Goal: a band gap of 1.636 eV for RbPbI2Br (Pmmm), within 0.050 eV, by adjusting the pressure. All runs use optB88-vdW in SIESTA 5.4.2. In this workflow I am limited to the settings 0, 1.5, 3 and 6 GPa.

The first run, at 6 GPa, gives 1.049 eV. Run one was made at the extreme setting and fell short of the target. With the remaining settings all on one side, 1.5 GPa came next. Its result was 1.907 eV. Drawing a straight line through the last two points, I expect the target at about 2.9 GPa. The run at 3 GPa, the nearest setting, gives 1.608 eV. The value is within the tolerance, which completes the search in three runs.